The target is a net spin moment per atom of 0.68 μB, within 0.05 μB. The candidates are 8 films that contain manganese. One candidate at a time is calculated with PBE in VASP 6.6.1. Earlier calculations provide the density of states near the Fermi level for all candidates. The table gives them.

```
candidate       crystal structure                     film  DOS within 0.2 eV of the Fermi level (states/eV per atom)
MnGa(110)                  P4/mmm                    5.8 Å                                                        0.8
MnAlGe(100)                P4/nmm                    7.8 Å                                                        0.6
Mn2Fe5Ni7(001)                  –   9 Å, Mn at the surface                                                        1.0
MnFe2(001)                   Fmmm                    6.0 Å                                                        1.4
MnFeB8(110)                  P2/m                    5.0 Å                                                        0.2
MnNi2Mo(001)                    –  11 Å, Mn at the surface                                                        1.2
MnCdTe2(10-10)              P-3m1                   11.0 Å                                                        0.3
Mn2AlGa(101)                    –   9 Å, Al at the surface                                                        0.7
```

Earlier results for films that contain manganese show a trend. Those with a higher density of states near the Fermi level mostly have a larger net spin moment per atom. This guides the choice of candidate.

Candidate one is Mn2AlGa(101). The calculated value is 1.37 μB. This is above the target. The next candidate should have a lower density of states near the Fermi level. The choice is MnFeB8(110) (0.2 states/eV per atom), which gives 0.06 μB. The last two results, joined by a straight line, suggest a density of states near the Fermi level of about 0.4 states/eV per atom. Among those left, MnCdTe2(10-10) (0.3 states/eV per atom) is closest, and it gives 1.21 μB. The search ends without a match. The results so far and the rule that guided the search place the wanted density of states near the Fermi level between 0.2 states/eV per atom and 0.3 states/eV per atom. No untried candidate has a density of states near the Fermi level in that range. The closest result was that of MnCdTe2(10-10), at 1.21 μB.